To locate the pressure that brings the maximum zone-centre phonon frequency without LO shift of C (diamond) to 1315.8 cm⁻¹ (tolerance 2.0 cm⁻¹), we carried out a series of PBE calculations with Quantum ESPRESSO. Calculations are available only at the following settings: 0, 4, 8 and 12 GPa.

The first run, at 12 GPa, gives 1328.1 cm⁻¹.

Since the initial calculation was performed at the extreme setting and already exceeded the target, the search could continue in one direction only. The setting 4 GPa was examined next and yielded 1305.7 cm⁻¹.

From a linear estimate based on the last two runs, the target should be reached near 7.6 GPa. The run at 8 GPa, the nearest available setting, gives 1317.0 cm⁻¹.

The result is within the tolerance, so no further runs were required.